Search among crystals of four elements for a set transverse speed of sound

Question: which of 10 crystals of four elements has a transverse speed of sound of 3.34 km/s, within 0.08 km/s? The transverse speed of sound is calculated for one candidate at a time, with SevenNet-0 in SevenNet 0.13.0. Already available for all candidates is the mean atomic mass:

```
candidate            mean atomic mass (u)
Cd3TeSeS (P3m1)                      96.0
Ca2ZnCl2O2 (I4/mmm)                  35.5
Li2TaSbO6 (R-3)                      41.3
ZnCd2TeS2 (Imm2)                     80.3
Al4NiPtIr2 (Pm)                      93.3
In2Ag2SeS3 (C2)                      77.6
CoAg2GeSe4 (Pmn2_1)                  82.9
TaCo3Ru3Mo (P-4m2)                   94.6
Mg3Zn4CdO8 (Pm)                      35.9
Mg3In2SiO8 (Cm)                      32.8
```

Earlier results for crystals of four elements show that those with a higher mean atomic mass mostly have a lower transverse speed of sound. This guides the choice. Beginning with In2Ag2SeS3 gives 1.53 km/s. To bring the value up, Mg3In2SiO8 is chosen (mean atomic mass 32.8 u, lower). Result: 3.43 km/s. Drawing a straight line through the two latest points gives a mean atomic mass of roughly 34.9 u. Ca2ZnCl2O2, with 35.5 u, is nearest and yields 3.00 km/s. Stopping here. Between 32.8 u and 35.5 u is where the mean atomic mass of the wanted crystal should be, judging by the results and the search rule, yet every remaining candidate falls outside that range. Mg3In2SiO8 came closest, with 3.43 km/s. The target was 3.34 km/s.